**The biaxial strain in the (0001) plane at which HfTi2V2N5 (R3m) has the wanted density**

Which biaxial strain in the (0001) plane puts the density of HfTi2V2N5 (R3m) at 7.691 g/cm³, within 0.010 g/cm³? Calculations with PBE in VASP settle it. Runs are only available at -1.6, -0.8, 0, +0.8 and +1.6 %.

A first run at 0 % gives 7.649 g/cm³. So far the result is too low. Because stretching a crystal usually lowers its density, the setting moves to -0.8 %, which gives 7.721 g/cm³. Neither -0.8 % nor 0 % gets within the tolerance of the target, although 7.691 g/cm³ lies between their results and no setting exists between them. -0.8 % is closest with 7.721 g/cm³, and interpolating between the two gives about -0.47 %.